### Tuning the band gap of MoN2 (P-6m2) by varying the biaxial strain in the (0001) plane

The question is at which biaxial strain in the (0001) plane the band gap of MoN2 (P-6m2) reaches 0.960 eV, within 0.010 eV. I answered it with LDA calculations in GPAW. These runs start from structures that had already been relaxed with r2SCAN. The set of possible settings is fixed: 0, +0.75, +1.5 and +2.25 %.

I started at 0 %, which gives 1.039 eV. The first result, taken at the outermost setting, exceeded the target. The search can only move one way from there, so +0.75 % followed, giving 0.964 eV. That result is within the tolerance of the target, which ends the search.